**The band gap of TiFe2Sn (Heusler) as a function of shear strain between [001] and [110]**

We seek the shear strain between [001] and [110] that brings the band gap of TiFe2Sn (Heusler) to 0.288 eV. The tolerance is 0.006 eV. Calculations use r2SCAN in GPAW. All geometries had been optimized with PBE before this work. Calculations are available only at 0, +1.12, +2.25 and +3.38 %.

A first run at 0 % yields 0.401 eV.
The search began at an end of the available settings. That result exceeds the target. The next candidate is +2.25 %, on the only side left. It yields 0.328 eV.
A straight line through the last two runs reaches the target at about +3.5 %. The nearest available setting is +3.38 %. It gives 0.290 eV.
The tolerance is met, and the search ends here.